# Biaxial strain in the (001) plane as a control on the band gap of FeS2 (Pnnm)

Our target is a band gap of 0.67 eV for FeS2 (Pnnm), within 0.01 eV. We vary the biaxial strain in the (001) plane and calculate each setting with LDA in VASP 6.6.1. We treat the settings as a discrete list: -1, 0, +1 and +2 %. A run at any value outside this list is not possible.

We begin at +1 %, which gives 0.77 eV.

The result is above the target. To find the direction, we run at +2 % as well, and obtain 0.67 eV.

We are now within the tolerance, so no further run is needed. The search takes two runs in total.